# Determination of the biaxial strain in the (001) plane at which TiSiO4 (C2) attains a target minimum direct gap

The aim was to find the biaxial strain in the (001) plane for which the minimum direct gap of TiSiO4 (C2) equals 5.46 eV to within 0.01 eV. To this end, HSEsol calculations were run with VASP 6.6.1. The crystal structures had been relaxed beforehand with PBE. For this search, computations are limited to the settings 0, +0.5, +1 and +1.5 %.

The search was started at +1.5 %. The result was 5.36 eV.

A value below the target was obtained in the first run, which used a setting at one end of the range. The search is therefore continued on the one remaining side, with +1 %. The result is 5.41 eV.

A straight line through the last two runs reaches the target at about +0.50 %. The nearest available setting, +0.5 %, was used next and gave 5.47 eV.

The tolerance is met, and the search is concluded with three runs in total.